### Screening of crystals of space group P-6m2 for a target mean nearest-neighbour distance

Target: a mean nearest-neighbour distance of 2.1582 Å within 0.0200 Å, among 10 crystals of space group P-6m2. Each candidate was calculated individually with PET-MAD-S 1.6 using UPET. For all candidates, the mean atomic mass is already known and is given in the following table.

```
candidate   mean atomic mass (u)
TaNb6C7                     58.7
Li2AgSbO4                   38.4
Ru5Mo                      100.2
Al2CuAg                     56.3
Pb3TeSe2                   151.2
ScZn2Te3Cl                  84.9
NbMoN2                      54.2
Sc2Zn2P2C                   42.1
ZrHf3Nb4N8                  69.4
Ba2Hf2P3F3                  78.2
```

Among crystals of space group P-6m2, a higher mean atomic mass has mostly gone with a larger mean nearest-neighbour distance in earlier results, and the selection was made accordingly.

For Ba2Hf2P3F3, the first candidate, the calculated mean nearest-neighbour distance is 2.5481 Å. To lower the result, a candidate with a lower mean atomic mass was selected: Li2AgSbO4, with 38.4 u. It gives 2.0540 Å. From a straight line through the previous two results, the target corresponds to a mean atomic mass of about 46.8 u. Sc2Zn2P2C, at 42.1 u, is nearest among those left. Its result is 2.2415 Å. The search ended without a match. From the results obtained and the selection rule, the target crystal is expected to have a mean atomic mass between 38.4 u and 42.1 u, but none of the untried candidates falls in this interval. The closest value was obtained for Sc2Zn2P2C, at 2.2415 Å.